Question: which biaxial strain in the (001) plane gives ZrO2 (P4_2/nmc) a minimum direct gap of 4.55 eV, within 0.03 eV? It is answered by runs with mBJ in VASP. The crystal structures were relaxed beforehand with another method, PBE. Results can be obtained for -1.5, 0, +1.5 and +3 %, and for no other settings.

The first run, at 0 %, gives 5.02 eV. That is too high, and one run alone does not show which way to go, so a second run is made at -1.5 %. It gives 5.13 eV. Turning around after the wrong step, the run at +1.5 % gives 4.87 eV. Further in the same direction, at +3 %, the result is 4.56 eV. This is within the tolerance, so the search ends here.